**A target defect formation energy among carbon interstitials**

Among 11 carbon interstitials, find one with a defect formation energy of 1.5 eV to within 0.2 eV. Each candidate needs its own SevenNet-0 calculation in SevenNet. Each candidate's maximum shift of a host atom is already known from earlier work. Here they are.

| candidate | crystal structure | defect | max. shift of a host atom (Å) |
|---|---|---|---|
| Y2AlGaNi8 | Cmmm | C interstitial, cell of 37 atoms | 0.458 |
| IrMo | R-3m | C interstitial, cell of 33 atoms | 0.187 |
| TiNbAlC | P-3m1 | C interstitial, cell of 33 atoms | 0.163 |
| SrCa3 | Cu3Au type | C interstitial, cell of 33 atoms | 0.275 |
| Si3SnC4 | R3m | C interstitial, cell of 33 atoms | 0.676 |
| SrRh2 | cubic Laves | C interstitial, cell of 25 atoms | 0.198 |
| C | diamond | C interstitial, cell of 55 atoms | 0.612 |
| Ti2GeC | P6_3/mmc | C interstitial, cell of 33 atoms | 0.219 |
| SiC | Imm2 | C interstitial, −3% biaxial strain in the (110) plane, cell of 33 atoms | 0.624 |
| ZrHfAl4C5 | R3m | C interstitial, cell of 34 atoms | 0.797 |
| MnPt8 | I4/mmm | C interstitial, cell of 28 atoms | 0.167 |

In carbon interstitials, maximum shift of a host atom and defect formation energy mostly move together. Those with a larger maximum shift of a host atom tend to have a higher defect formation energy. We choose with this in mind.

Start with the C interstitial in SiC. The calculated defect formation energy is 4.4 eV.

A smaller maximum shift of a host atom should bring the value down. So we try the C interstitial in Ti2GeC, at 0.219 Å. The result is 1.5 eV.

This crystal meets the target of 1.5 eV. The search is complete.